The question addressed was which of 12 films that contain indium attains a surface energy of 1.2 J/m², within 0.1 J/m². The surface energy was calculated successively for single candidates, using PET-OMat-S with UPET.

The candidates are listed below together with their mean nearest-neighbour distance, taken from earlier calculations.

| candidate | crystal structure | film | mean nearest-neighbour distance (Å) |
|---|---|---|---|
| Sc4AlInN6(010) | C2/m | 4.7 Å | 2.13 |
| AlInBAs3(100) | Imm2 | 3.8 Å | 2.27 |
| GaIn3Sb4(010) | Cm | 9.3 Å | 2.78 |
| ScGaInN3(11-20) | P3m1 | 9.5 Å | 2.04 |
| In2PN(11-20) | P3m1 | 5.8 Å | 2.23 |
| In2Sb2Te5Se(010) | Cm | 8.5 Å | 2.77 |
| AlIn2Sb2N(11-20) | P3m1 | 8.3 Å | 2.37 |
| TiNbInC(11-20) | P-6m2 | 6.3 Å | 2.30 |
| La2InNi2(101) | P4/mbm | 6.9 Å | 2.64 |
| GaIn3N4(010) | Cm | 7.0 Å | 2.02 |
| GaInSbAs(11-20) | P3m1 | 6.4 Å | 2.60 |
| AlInAsP(11-20) | P3m1 | 10.3 Å | 2.45 |

Since, for films that contain indium, a larger mean nearest-neighbour distance has mostly been accompanied by a lower surface energy in earlier results, candidates are chosen with this in view.

AlInAsP(11-20) was calculated first, yielding a surface energy of 0.4 J/m². Since the last result was too low, a candidate with a smaller mean nearest-neighbour distance was taken. For In2PN(11-20) (2.23 Å), 0.5 J/m² was obtained. A result below the target was obtained, so GaIn3N4(010) was selected, having a smaller mean nearest-neighbour distance of 2.02 Å. The calculation gave 1.2 J/m². This crystal meets the tolerance and is recorded as the result of the search, which required three runs.